At what biaxial strain in the (001) plane does GaP (zinc blende) reach a minimum direct gap of 1.56 eV, to within 0.01 eV? Calculations with PBEsol in Quantum ESPRESSO answer this. The set of possible runs is fixed: 0, +0.5, +1 and +1.5 %.

A first calculation at 0 % yields 1.80 eV. The first setting tried sits at the edge of the range, and the result was too high. Only settings on one side are left to try. +1 % comes next and yields 1.64 eV. A straight line through the last two runs reaches the target at about +1.50 %. The nearest available setting is +1.5 %, which gives 1.56 eV. That is close enough to the target of 1.56 eV, and the search stops after three runs.